**Screening films that contain oxygen by electron affinity**

Which of 9 films that contain oxygen has an electron affinity of 5.241 eV, within 0.100 eV? The electron affinity is calculated with LDA in SIESTA, one candidate at a time. The structures used here had been relaxed beforehand with a different method, PBE. For every candidate, earlier calculations provide the band gap, listed below.

| candidate | crystal structure | film | band gap (eV) |
|---|---|---|---|
| Si2N2O(010) | Cmc2_1 | 5.5 Å | 2.49 |
| NbNO(001) | P2_1/c | 7.7 Å | 1.59 |
| Al2O3(0001) | R-3c | 13.1 Å | 4.89 |
| KCaCO3F(11-20) | P-6m2 | 12.9 Å | 4.03 |
| SnO2(100) | P4_2/nmc | 14.4 Å | 0.22 |
| Y2Al2SO5(11-20) | – | 11 Å, S at the surface | 3.02 |
| SiO2(0001) | P3_221 | 7.4 Å | 3.58 |
| Mg3ZnO4(100) | I4/mmm | 10.7 Å | 2.46 |
| CaZrO3(100) | Pnma | 5.8 Å | 3.65 |

For films that contain oxygen, earlier data suggest the band gap and the electron affinity mostly move in opposite directions: a larger band gap usually means a smaller electron affinity. This steers the search.

Candidate one is SnO2(100), and it gives 6.752 eV. That is too high, so a crystal with a larger band gap is next: NbNO(001), whose band gap is 1.59 eV. It gives 5.183 eV. This crystal meets the target, so the search is done.